To establish the strain along [001] under uniaxial stress that gives Mg2Pb (antifluorite) a mean nearest-neighbour distance of 2.9977 Å, within 0.0010 Å, a series of PBE calculations is run in GPAW. Calculations are available only at -3, -1.5, 0, +1.5 and +3 %.

A first calculation at 0 % yields 2.9912 Å. Stretching a crystal usually moves its atoms apart, as is known. As the value so far is too low, the search continues with +3 %, which produces 3.0061 Å. A straight line through the last two runs reaches the target at about +1.3 %. The nearest available setting lies at +1.5 %, where the result is 2.9981 Å. This is within the tolerance of the target, and the search ends here.